### Search for the strain along [1-100] under uniaxial stress that gives AlN (wurtzite) a target phonon-limited hole mobility at 300 K

The question is at which strain along [1-100] under uniaxial stress the phonon-limited hole mobility at 300 K of AlN (wurtzite) reaches 73.1 cm²/(V s), within 0.7 cm²/(V s). Calculations with PBEsol in Quantum ESPRESSO answer it. The mobility also draws on other calculations: HSE06 bands from VASP, and GGA electron–phonon couplings from Quantum ESPRESSO. Calculations can be performed at -1.2, 0, +1.2 and +2.4 % and at no other setting.

Run 1: 0 %. Result: 68.8 cm²/(V s). The value is too low. A single run cannot show the direction. So a second run is made at +2.4 %, giving 74.8 cm²/(V s). A linear estimate from the last two runs gives about +1.7 %. The closest setting available is +1.2 %. The run there gives 72.6 cm²/(V s). The condition is fulfilled. No further runs are needed.